The aim here is to find the pressure at which NbW2Mo (Pm) has a lattice parameter c of 5.298 Å, give or take 0.002 Å. Each run uses PBE in CP2K 2026.2. Runs can be done only at 0, 2, 4 and 6 GPa, and at no other settings.

The first run, at 0 GPa, gives 5.327 Å.

4 GPa comes next, because the value is too high and pressure usually shortens the lattice parameters. This run gives 5.299 Å.

This result is within tolerance, and the search is done.